### Finding the biaxial strain in its plane that gives Hf2TiS6 (single layer) the wanted band gap

For Hf2TiS6 (single layer), the biaxial strain in its plane is varied until the band gap is 0.55 eV within 0.01 eV. Each run is a PBEsol calculation in GPAW. Possible settings: -0.5, 0, +0.5 and +1 % only.

Run one is at 0 % and gives 0.51 eV. The value is below the target. A single run says nothing about direction, so +0.5 % is tried as well and gives 0.56 eV. The search ends with this run, as the result lies within the tolerance.